This search fixes the pressure for which HgF (I4/mmm) reaches a density of 9.79 g/cm³, give or take 0.02 g/cm³. Calculations: rev-vdW-DF2, Quantum ESPRESSO 7.5. We can run the calculations only at 0, 0.5, 1 and 1.5 GPa.

Starting point 0 GPa. Result: 9.66 g/cm³.

The current value is too low. Because pressure raises the density, the search continues with 1 GPa and gets 9.94 g/cm³.

The linear estimate from the last two runs points to 0.46 GPa. We run at 0.5 GPa, the closest setting we have, and get 9.80 g/cm³.

That lies close enough to 9.79 g/cm³, and the search ends after three runs.